To find which of 13 crystals that contain selenium reaches a minimum direct gap of 0.688 eV within 0.030 eV, we ran PBEsol calculations in VASP 6.6.1, one candidate at a time.

The table below lists the formation energy of each candidate, taken from earlier calculations.

| candidate | formation energy (eV/atom) |
|---|---|
| PdPtSe4 (P2_1/c) | −0.2692 |
| MgZn7Se2S6 (P3m1) | −0.8394 |
| Al3GaSe6 (R3) | −0.7089 |
| CaPbSe2 (R-3m) | −1.2666 |
| Cd6Te2SeS3 (Pmm2) | −0.5021 |
| Zn4Te3Se (P-4m2) | −0.4510 |
| ZnCd2SeS2 (Imm2) | −0.6467 |
| MgCd5Te4Se2 (P3m1) | −0.4966 |
| ZnCd5SeS5 (P3m1) | −0.6167 |
| Pb3Te2Se (P-3m1) | −0.4227 |
| Zn2InAgSe4 (I-42m) | −0.5059 |
| ZnCd4Se2S3 (Imm2) | −0.6144 |
| Mg2HgTe2Se (Imm2) | −0.6521 |

Among crystals that contain selenium, a higher formation energy had mostly gone with a smaller minimum direct gap in earlier results, and we chose candidates accordingly.

The search began with Al3GaSe6. Its minimum direct gap was 0.786 eV. The value was above the target. We moved to a higher formation energy and took ZnCd2SeS2 (−0.6467 eV/atom), which gave 1.029 eV. This went the wrong way for ZnCd2SeS2, contrary to the rule of thumb. Clearly the formation energy did not account for everything, and the search continued. Since the result was too high, we chose Pb3Te2Se, with a higher formation energy (−0.4227 eV/atom). Its result was 0.488 eV. Following a straight line through the last two points, we aimed for a formation energy of about −0.5055 eV/atom. The nearest remaining crystal, Zn2InAgSe4 at −0.5059 eV/atom, gave 0.400 eV. Zn2InAgSe4 did not follow the rule of thumb: its result lay further from the target. The formation energy was not all that mattered, so we kept going. Since the result was too low, we chose ZnCd5SeS5, with a lower formation energy (−0.6167 eV/atom). Its result was 0.711 eV. ZnCd5SeS5 met the target with 0.711 eV, after five runs.